For InB2N3 (Cmc2_1), we look for the biaxial strain in the (100) plane that gives a maximum zone-centre phonon frequency without LO shift of 1003.2 cm⁻¹ within 3.0 cm⁻¹. The maximum zone-centre phonon frequency without LO shift is calculated with PBEsol, using the unnamed code. The available settings are -1.5, -0.75, 0, +0.75 and +1.5 %. Values between them cannot be run.

Run 1 is at 0 % and gives 1034.5 cm⁻¹. The value is above the target. With only one run we cannot tell which way to move, so we try +1.5 %. The result is 1004.0 cm⁻¹. The value is close enough to the target of 1003.2 cm⁻¹, so no further run is needed.